Strain along [111] under uniaxial stress needed to reach a target uniaxial stress for Cs2SiF6 (Fm-3m)

Using the unnamed code with PBEsol, we look for the strain along [111] under uniaxial stress at which the uniaxial stress of Cs2SiF6 (Fm-3m) comes to 0.203 GPa, to within 0.040 GPa. Sampling is restricted to -2, -1, +1 and +2 %, with nothing in between.

The search begins at -2 %, with a result of -0.375 GPa. So far the result is too low. Because more stretching needs more tensile stress, the search turns to +1 %. The run there gives 0.185 GPa. This falls within the tolerance, so the search for 0.203 GPa ends with two runs.